Which of 11 crystals that contain tin has a volume per atom of 26.12 Å³, within 0.50 Å³? We calculate the volume per atom with rev-vdW-DF2 in Quantum ESPRESSO, one candidate at a time. For every candidate, the mean atomic mass is known in advance:

| candidate | mean atomic mass (u) |
|---|---|
| Si4GeSnC4 (P3m1) | 35 |
| SnBiSbSe4 (R3m) | 109 |
| SnSe (zinc blende) | 99 |
| WSn2Se3S3 (P3m1) | 84 |
| SnPbCO (P3m1) | 88 |
| Ga2Sn2Te5 (P-3m1) | 113 |
| WSnSe4 (P2/m) | 103 |
| GeSn4C3 (P3m1) | 73 |
| SnC (P3m1) | 65 |
| TiSn3Se5S3 (P3m1) | 75 |
| Sn4AsS2Cl (Pm) | 81 |

Earlier results for crystals that contain tin show a trend: the mean atomic masses and volumes per atom mostly rise together. This trend steers the choice of the next candidate.

The first candidate is Si4GeSnC4, with a volume per atom of 13.43 Å³. Since the value is too low, we choose TiSn3Se5S3, whose mean atomic mass is higher at 75 u. Its result is 24.19 Å³. The last two results, joined by a straight line, call for a mean atomic mass near 82 u. Among the candidates left, Sn4AsS2Cl at 81 u comes nearest and gives 26.11 Å³. This crystal is the one the search looks for, and the search ends after three runs.